At which pressure does Sr2HfNbO6 (P4/mmm) attain a lattice parameter c of 8.075 Å, to within 0.006 Å? This was determined from r2SCAN calculations performed with VASP. Calculations are available only at the following settings: 0, 3, 6 and 9 GPa.

We began at 0 GPa, which yields 8.159 Å. It is known that pressure usually shortens the lattice parameters. As the value so far was too high, the search moved to 3 GPa, where the result was 8.114 Å.

From a linear estimate based on the last two runs, the target should be reached near 5.6 GPa. The run at 6 GPa, the nearest available setting, gives 8.073 Å. The tolerance is thus satisfied, and the search terminates after three runs.